Among 11 crystals that contain arsenic, one with an estimated Vickers hardness within 0.10 GPa of 4.87 GPa is sought. Calculations are performed with PBEsol in VASP for a single candidate at a time.

For each candidate, the bulk modulus is available from earlier calculations. The values are as follows.

\begin{tabular}{lrr}
\hline
candidate & structure & bulk modulus (GPa) \\
\hline
AlGaAsP & I2\_12\_12\_1 & 78.1 \\
AlGa2As2P & I-4m2 & 75.2 \\
AlGa4AsP4 & Imm2 & 82.1 \\
GaIn4As5 & R3m & 57.3 \\
Al3SbAs2 & Imm2 & 65.1 \\
AlGa3SbAs3 & R3m & 65.0 \\
Al2GaSb2As & Cm & 58.5 \\
Ga2InAsP2 & I-4m2 & 72.7 \\
In4AsN3 & P-43m & 103.7 \\
GaInAs2 & R3m & 60.6 \\
B3AsP2 & Imm2 & 159.7 \\
\hline
\end{tabular}

For crystals that contain arsenic, earlier results indicate that the estimated Vickers hardness is mostly higher where the bulk modulus is higher. This trend is used to choose the next candidate. The first candidate is B3AsP2, with a calculated estimated Vickers hardness of 22.72 GPa. As the result exceeds the target, the next candidate should have a lower bulk modulus. Al2GaSb2As, at 58.5 GPa, is chosen and yields 4.92 GPa. This crystal therefore meets the target of 4.87 GPa, and the search concludes after two runs.